Which value of the biaxial strain in the (010) plane gives Zr3TiN2 (Pm) the wanted mean nearest-neighbour distance

This section finds the biaxial strain in the (010) plane that gives Zr3TiN2 (Pm) a mean nearest-neighbour distance of 2.126 Å, within 0.003 Å. All runs used PBEsol as implemented in VASP 6.6.1. Only -2.4, -1.2, 0, +1.2 and +2.4 % are available as settings for the runs.

Starting at 0 %, we obtain 2.176 Å. It is known that stretching a crystal usually moves its atoms apart. The result so far was too high, so the next setting was −2.4 %. This gave 2.127 Å. The search ends at −2.4 %, which gives 2.127 Å. This took two runs.